Setting the mean nearest-neighbour distance of In2O3 (R-3c) through the share of In replaced by Al

You want to know what share of In replaced by Al brings the mean nearest-neighbour distance of In2O3 (R-3c) to 1.95 Å, give or take 0.01 Å. I find out with PBE in GPAW. Keep in mind that the setup allows 0, 25, 50, 75 and 100 % and nothing else.

The first run, at 0 %, gives 2.15 Å. The first run was made at an extreme of the available settings, and the value obtained was too high. Only the settings on one side therefore remain, and 50 % is taken next. It gives 1.95 Å. That result is close enough to 1.95 Å, and the search ends after two runs.